# Screening crystals that contain indium for a chosen minimum direct gap

Target: a minimum direct gap of 3.069 eV, with a tolerance of 0.100 eV, from a pool of 11 crystals that contain indium. We calculate candidates one by one with LAK in VASP 6.6.1. Before these calculations, the structures had been relaxed with PBE. Here is the mean atomic mass of every candidate, which we know beforehand.

```
candidate,structure,mean atomic mass (u)
AlGa2InO6,Cm,37.7
AlGaInP3,P3m1,50.7
InSbS2O2,Cmmm,55.4
In2AsP,P-4m2,83.9
GaInP2,Pmc2_1,61.6
CsInTeSe,Pmm2,113.6
Al3InO6,R3,29.2
InTe,I4/mcm,121.2
ScGa2In3N6,P3m1,51.1
ScAl2InN4,R-3m,33.7
Al4GaIn2P7,Imm2,44.6
```

Earlier results for crystals that contain indium show that those with a higher mean atomic mass mostly have a smaller minimum direct gap. We use this to choose the next candidate. The first candidate is In2AsP, and its minimum direct gap comes out as 0.847 eV. Below the target, so a lower mean atomic mass is next: ScAl2InN4 with 33.7 u. Result: 3.066 eV. That is close enough to 3.069 eV. This crystal is the answer, and the search took two runs.